Among 17 crystals of four elements, one with an effective electron mass of 1.03 mₑ, within 0.04 mₑ, is sought. Each candidate gets a separate PBE calculation in VASP.

For each candidate, the band gap from earlier calculations is as follows:

| candidate | band gap (eV) |
|---|---|
| Zn2Be2TeSe3 (Pmm2) | 1.5 |
| BaSrMg4As4 (P-3m1) | 1.1 |
| BaCaCl2F2 (R-3m) | 3.2 |
| CsRbMg2Br6 (P-6m2) | 3.9 |
| KLi2PS4 (I-42m) | 2.5 |
| Na2AgBi3S6 (C2/m) | 0.9 |
| NaLiAs2F12 (R-3m) | 4.8 |
| MgAl2SnO6 (R32) | 1.5 |
| Y3BePS4 (P-43m) | 1.7 |
| BaAl2SnO6 (R32) | 0.3 |
| Mg2Zn3Te4Se (R3m) | 0.6 |
| Sc3AlIn2N6 (P3m1) | 1.5 |
| LaLuSc2O6 (I-42m) | 3.5 |
| Mg9Zn2CdO12 (C2/m) | 2.8 |
| CsTlBrF (P4mm) | 2.8 |
| Ga2Tl2Te3Se (Fmm2) | 0.5 |
| TaNbH2O6 (R3) | 2.4 |

Within crystals of four elements, earlier results indicate that the effective electron mass is mostly larger where the band gap is larger. This guides which candidate comes next. First calculated is Sc3AlIn2N6: 0.26 mₑ. Since the result lies below the target, CsRbMg2Br6 comes next, with a larger band gap of 3.9 eV. Its value is 0.32 mₑ. Below the target. Next is NaLiAs2F12, whose band gap is larger at 4.8 eV, giving 1.02 mₑ. This crystal fits the target, and no further candidates are needed.